The search covers 13 crystals with the spinel structure, looking for an elastic constant C12 of 62 GPa give or take 4 GPa. Each candidate is calculated in turn, with PBEsol in the unnamed plane-wave code. The table lists the formation energy for each candidate, taken from earlier calculations.

```
candidate,formation energy (eV/atom)
MgCr2Se4,-0.67
ZnGa2O4,-1.86
ZnIn2O4,-1.56
CaIn2O4,-2.06
ZnAl2O4,-2.70
Co2NiTe4,-0.25
Sc2ZnO4,-2.98
Mg2TiO4,-2.95
TiFe2O4,-1.86
Cr2CdSe4,-0.50
Cr2CdTe4,-0.19
Cr2CdO4,-1.74
MgIn2O4,-1.93
```

Earlier results for crystals with the spinel structure show that those with a higher formation energy mostly have a lower elastic constant C12. This guides the choice here, though the rule is drawn from crystals with the spinel structure only. Starting with Sc2ZnO4, the result is 122 GPa. Above the target, so the search moves to a higher formation energy. ZnIn2O4, with −1.56 eV/atom, gives 119 GPa. That is too high, so next comes a crystal with a higher formation energy: Cr2CdTe4, at −0.19 eV/atom. It gives 47 GPa. A straight line through the last two results puts the target at a formation energy of about −0.48 eV/atom. Of those left, Cr2CdSe4 comes nearest (−0.50 eV/atom) and gives 64 GPa. This is the crystal that was looked for, so the search ends here.